### Searching crystals of four elements for a wanted density

Our question: which of 12 crystals of four elements has a density of 7.025 g/cm³, within 0.200 g/cm³? We calculate the density for one candidate at a time, with PBE in CP2K.

Below is the known mean atomic mass of each candidate.

| candidate | mean atomic mass (u) |
|---|---|
| ZnCd2SeS2 (P3m1) | 72.2 |
| InAgSn2O6 (I-42m) | 55.6 |
| Li2ZrMoO4 (P-6m2) | 33.1 |
| TiPbSO2 (Amm2) | 63.8 |
| TiAlIrRu (P4mm) | 92.0 |
| ReMo3Sb2S4 (Pm) | 84.6 |
| NaLiGe4N6 (Cm) | 33.7 |
| ZrTiPb2O6 (R3m) | 64.9 |
| ScNbPb2O6 (P4/mmm) | 64.8 |
| Ba3Sn2B6O16 (P-1) | 35.9 |
| La2Pt2BiSb (P-4m2) | 166.5 |
| InCuPCl (P-6m2) | 61.2 |

For crystals of four elements, past results show a trend. When the mean atomic mass is higher, the density is mostly higher as well. We let this guide the search.

1. We start with InCuPCl. The result is 4.194 g/cm³.
2. To bring the value up, the next candidate has a higher mean atomic mass: TiAlIrRu (92.0 u). The result is 10.754 g/cm³.
3. Draw a straight line through the last two results. It puts the target at a mean atomic mass of about 74.5 u. Of the candidates left, ZnCd2SeS2 comes nearest, at 72.2 u. It gives 4.699 g/cm³.
4. From a straight line through the last two results, we expect the target near a mean atomic mass of 79.8 u. Among those left, ReMo3Sb2S4 is nearest, with 84.6 u. There we get 7.149 g/cm³.

This crystal is the one we were looking for.